Screening sheets that contain iodine by band gap

We want a crystal with a band gap of 2.27 eV, to within 0.09 eV, from a list of 10 sheets that contain iodine. The calculations, with rev-vdW-DF2 in Quantum ESPRESSO 7.5, go one candidate at a time.

The table below gives the mean nearest-neighbour distance for each candidate, taken from earlier calculations.

\begin{tabular}{lrr}
\hline
candidate & form & mean nearest-neighbour distance (Å) \\
\hline
CdI2 & 2 layers & 3.011 \\
YCI & single layer & 2.254 \\
TiAsI & single layer & 2.630 \\
GeI2 & 4 layers & 3.018 \\
Ge2IN & single layer & 2.183 \\
SrPbPI & parallel, Pb over Sr & 2.994 \\
PbIBr & single layer & 3.124 \\
SbI3 & 2 layers & 3.039 \\
TlAuI4 & 2 layers & 2.812 \\
TlI & 2 layers & 3.318 \\
\hline
\end{tabular}

Previous results for sheets that contain iodine point to a pattern. Those with a larger mean nearest-neighbour distance tend to have a larger band gap, and this pattern steers the search.

The calculation for TiAsI, the first candidate, gives 0.89 eV. The result is below the target. Turning to a crystal with a larger mean nearest-neighbour distance, we pick PbIBr (3.124 Å) and get 2.71 eV. Joining the last two results with a straight line points to a mean nearest-neighbour distance near 3.005 Å. The closest remaining candidate is CdI2, at 3.011 Å, which yields 2.24 eV. This is close enough to the target of 2.27 eV, so this crystal is the one the search was looking for, found after three runs.